Goal: find the pressure at which Ga2TeSe (P-6m2) has a density of 6.2 g/cm³ within 0.1 g/cm³, using PBE+D3(BJ) calculations in VASP. Sampling is restricted to 0, 2, 4 and 8 GPa, with nothing in between.

Starting at 0 GPa yields 5.3 g/cm³. It is known that pressure raises the density. With the current value too low, that points to 4 GPa, and the run there gives 5.8 g/cm³. Drawing a straight line through the last two points puts the target near 7.2 GPa, so 8 GPa comes next and gives 6.2 g/cm³. The target of 6.2 g/cm³ is met within the tolerance, and the search is complete after three runs.